The target is an electron affinity of 4.7 eV, with a tolerance of 0.1 eV. The candidates are 15 films that contain indium. The electron affinity comes from r2SCAN calculations in the unnamed plane-wave code, one crystal at a time. The geometries used here come from an earlier relaxation with PBEsol. The table lists the band gap of each candidate, taken from earlier calculations.

| candidate | crystal structure | film | band gap (eV) |
|---|---|---|---|
| ScInO3(11-20) | R3c | 5.4 Å | 2.66 |
| Ga3InSb2AsP(010) | Cm | 10.5 Å | 0.93 |
| ScGa2InO6(100) | – | 13 Å, Sc at the surface | 3.06 |
| In5As3N2(11-20) | R3m | 7.9 Å | 0.59 |
| GaIn3N4(11-20) | R3m | 5.2 Å | 0.75 |
| In2Ag3BiO6(010) | C2/m | 15.3 Å | 1.79 |
| TaInSe2S2(001) | P2_1/c | 9.5 Å | 0.26 |
| AlInAs2(11-20) | R3m | 6.2 Å | 0.62 |
| ScZnInO4(11-20) | R3m | 6.8 Å | 2.36 |
| AlGaIn2Sb4(11-20) | P3m1 | 11.2 Å | 1.13 |
| AlInSbP(11-20) | R3m | 10.5 Å | 0.54 |
| AlGa2InO6(100) | – | 13 Å, Al at the surface | 2.65 |
| In5Sb2P3(100) | I-4m2 | 4.3 Å | 1.30 |
| In5Bi2P3(100) | I-4m2 | 4.4 Å | 0.91 |
| Al2GaInP4(11-20) | R3m | 9.8 Å | 1.30 |

For films that contain indium, the electron affinity mostly falls as the band gap rises. Earlier results show this. The choice of the next candidate follows it.

The first candidate is ScZnInO4(11-20). Its electron affinity comes out at 3.3 eV. The result is below the target. The next candidate should have a smaller band gap. TaInSe2S2(001), at 0.26 eV, gives 4.7 eV. The crystal meets the target. No further candidates are needed.